Screening of crystals that contain magnesium for a target band gap

Among 12 crystals that contain magnesium, a crystal with a band gap of 3.0 eV within 0.1 eV is sought. The band gap is calculated for one candidate at a time, with PBE in Quantum ESPRESSO 7.5.

For every candidate, the mean atomic mass is available in advance, as listed here.

```json
[
  {"candidate": "MgZnO2", "structure": "I-42d", "mean atomic mass (u)": 30.42},
  {"candidate": "Mg2ZnO3", "structure": "C2/c", "mean atomic mass (u)": 27.00},
  {"candidate": "La2MgTiO6", "structure": "P4/mmm", "mean atomic mass (u)": 44.60},
  {"candidate": "MgH2SeO5", "structure": "C2/c", "mean atomic mass (u)": 20.59},
  {"candidate": "Mg3Zn2O5", "structure": "I4/mmm", "mean atomic mass (u)": 28.37},
  {"candidate": "MgZrN2", "structure": "R-3m", "mean atomic mass (u)": 35.89},
  {"candidate": "LiMg6InO8", "structure": "P4/mmm", "mean atomic mass (u)": 24.72},
  {"candidate": "Mg2SiO4", "structure": "P-3m1", "mean atomic mass (u)": 20.10},
  {"candidate": "MgOsO3", "structure": "R-3c", "mean atomic mass (u)": 52.51},
  {"candidate": "CaMg2Sb2", "structure": "P-3m1", "mean atomic mass (u)": 66.44},
  {"candidate": "CaMg2As2", "structure": "P-3m1", "mean atomic mass (u)": 47.71},
  {"candidate": "Mg7CdO8", "structure": "P2/m", "mean atomic mass (u)": 25.66}
]
```

A trend is known from earlier results for crystals that contain magnesium: a higher mean atomic mass mostly goes with a smaller band gap. It is applied here to guide the choice.

For Mg3Zn2O5, the first candidate, a band gap of 2.1 eV is obtained.

With the result too low, Mg2SiO4 is calculated next, as its mean atomic mass of 20.10 u is lower. The value obtained is 3.0 eV.

This crystal is therefore the one sought, and the search ends after two runs.